Out of 10 crystals that contain strontium, the aim was to find one with an effective electron mass of 0.523 mₑ, allowing 0.010 mₑ. Candidates were calculated one after another with PW91 in FLEUR MaX-R8.1. We took the crystal structures as previously relaxed with PBEsol. Each candidate's minimum direct gap had been calculated earlier. The values were as follows.

```
candidate  structure  minimum direct gap (eV)
Sr2ZrSnO6     P4/mmm                     3.11
SrPbF4          R-3m                     5.04
Sr2GaSbO6      Fm-3m                     1.13
BaSrF4          R-3m                     6.98
Sr2ZrSnO6       I4/m                     4.22
SrS        rock salt                     2.89
Sr2TiPbO6       I4/m                     1.76
BaSrHf2O6     P4/mmm                     3.89
SrPbO2          Pma2                     1.25
SrHCl       P6_3/mmc                     3.65
```

The choice was guided by earlier results for crystals that contain strontium: among them, a larger minimum direct gap mostly came with a larger effective electron mass.

For the first candidate, SrPbO2, the calculation gave 0.247 mₑ. Since the value was below the target, the search moved to a larger minimum direct gap with SrPbF4, at 5.04 eV, which gave 0.607 mₑ. The linear estimate from the last two runs was a minimum direct gap of about 4.16 eV. Among the crystals left, Sr2ZrSnO6 (I4/m), at 4.22 eV, was nearest, and its calculation gave 0.517 mₑ. The value was close enough to 0.523 mₑ, and the search stopped with this crystal.